The task is to find the biaxial strain in the (111) plane at which the density of BP (zinc blende) reaches 3.142 g/cm³, within 0.010 g/cm³. This is answered by calculations with r2SCAN in GPAW 26.7.0. The settings for which runs can be made are limited to -4.5, -3, -1.5 and 0 %. Values between or beyond these cannot be calculated.

The search begins at 0 %, where the result is 2.971 g/cm³. It is known that stretching a crystal usually lowers its density. As the value so far is too low, the next setting lies on the side this indicates, and the run at −3 % gives 3.139 g/cm³. This lies within the tolerance of the target value, and no further runs are needed.